Which of the 11 crystals of space group Pm that contain nitrogen has a band gap of 0.869 eV, within 0.080 eV? We calculate the band gap of one candidate after another with PBEsol in VASP 6.6.1. Each candidate's mean atomic mass is known already. These values are listed below.

```
candidate   mean atomic mass (u)
Y2GaAsN4                   47.31
YMgGaSnN4                  44.71
TaNbVC2N                   60.47
GaAs2N3                    43.60
MgSiGeSnN4                 37.47
HfSi5N8                    30.78
AlIn2SbN2                  67.73
Al2Ga2As3N                 54.02
Al3InN4                    31.47
Hf3Ti2MoN6                 67.60
YGaIn2N4                   55.54
```

To decide which candidate to try, we rely on earlier results for crystals of space group Pm that contain nitrogen, in which those with a higher mean atomic mass mostly have a smaller band gap.

1. We start with Al3InN4 and obtain a band gap of 2.073 eV.
2. That is too high, so the next candidate should have a higher mean atomic mass: Y2GaAsN4, with 47.31 u, which gives 0.639 eV.
3. A straight line through the last two results puts the target at a mean atomic mass of about 44.77 u. Of the candidates left, YMgGaSnN4 comes nearest with 44.71 u, and it gives 0.798 eV.

We have therefore found the crystal in question and can stop here.